The task: find the biaxial strain in the (0001) plane at which La2O3 (P6/mmm) has a density of 4.56 g/cm³, give or take 0.02 g/cm³. Each trial is a PBE calculation run in CP2K 2026.2. Only the settings -2, -1, 0, +1 and +2 % are open to us, so we work with these.

At 0 %, the first calculation gives 4.64 g/cm³.

With the result too high, we use a piece of physics: stretching a crystal usually lowers its density. That puts the next setting at +2 %, and the calculation gives 4.48 g/cm³.

Using a linear estimate through the last two points gives about +1.0 %. The nearest setting is +1 %, and there the value is 4.56 g/cm³.

So +1 % is our answer, with 4.56 g/cm³. We reached it in three runs.